**Matching a desired band gap across crystals that contain gallium**

To find a crystal among 9 crystals that contain gallium with a band gap of 0.202 eV (within 0.050 eV), candidates were calculated one after another at the LDA level using Quantum ESPRESSO. The geometries were taken from earlier relaxations performed with PBEsol.

The following table lists the mean atomic mass, already known, for each of the candidates.

| candidate | mean atomic mass (u) |
|---|---|
| Ga2HgSe2 (R-3m) | 99.6 |
| Ga3In2Sb5 (R3m) | 104.8 |
| AlGa2AsP2 (Cm) | 50.5 |
| GaCuSe2 (I-42d) | 72.8 |
| AlGa2N3 (Immm) | 34.7 |
| AlGa2N3 (P-3m1) | 34.7 |
| Al2GaSbP2 (P3m1) | 51.2 |
| Y2ScAl2GaN6 (C2) | 35.9 |
| GaSb2AsP2 (P3m1) | 75.0 |

The choice among the candidates is guided by earlier results for crystals that contain gallium, in which a higher mean atomic mass mostly came with a smaller band gap.

The search starts with GaSb2AsP2, which yields a band gap of 0.000 eV.

With the result below the target, we turned to Al2GaSbP2, whose mean atomic mass of 51.2 u is lower, and found 0.172 eV.

As this value agrees with 0.202 eV within the tolerance, this is the crystal sought, and the search ends here.